Looking for the pressure that gives LiGa2Pd (Heusler) a volume per atom of 13.0 Å³ (within 0.1 Å³). Using MS2 in GPAW. The available settings are 0, 5, 10 and 15 GPa. Nothing in between can be run.

Initial setting 0 GPa. Got 14.1 Å³. Value too high at this point. Pressure lowers the volume per atom, so we try 5 GPa next. The run gives 13.5 Å³. By a straight line through the last two points, the target lies at about 9.2 GPa. The run at 10 GPa, the closest setting available, gives 13.0 Å³. That is within the tolerance. We stop here.

Run list, oldest first:

```
pressure (GPa)  volume per atom (Å³)
0                               14.1
5                               13.5
10                              13.0
```